To find a crystal with a band gap of 2.5 eV, within 0.1 eV, among 13 crystals that contain zinc, the candidates are calculated successively with r2SCAN+D3(BJ) in the unnamed plane-wave code.

Known values of the mean atomic mass for all candidates are collected in the table below.

| candidate | structure | mean atomic mass (u) |
|---|---|---|
| ZnH10C10N2Cl4 | P2_1/c | 13.53 |
| ZnGa2CdCu2S6 | P1 | 53.06 |
| ZnCd3Se4 | P-43m | 89.81 |
| HfZnF6 | R-3 | 44.73 |
| Zn2InCuS4 | I-42m | 54.67 |
| ZnBe3Se4 | P-43m | 51.04 |
| Zn3TeS2 | I-4m2 | 64.64 |
| MgZnCd2TeSe3 | P1 | 84.88 |
| Zn2Hg2TeSe2S | R3m | 106.19 |
| Zn3Hg3Te2Se3S | P31m | 110.17 |
| ZnHgTeSe | R3m | 118.14 |
| ZnSiN2 | P3m1 | 30.37 |
| Zn6As3BrCl2 | P31m | 63.99 |

Among crystals that contain zinc, a higher mean atomic mass has in earlier results mostly gone together with a smaller band gap. The search draws on this tendency.

ZnSiN2 is calculated first and gives 1.3 eV. This result is too low, so a crystal with a lower mean atomic mass is taken next: ZnH10C10N2Cl4, with a mean atomic mass of 13.53 u. It gives 2.5 eV. With this value, the crystal meets the target of 2.5 eV and the search is complete after two runs.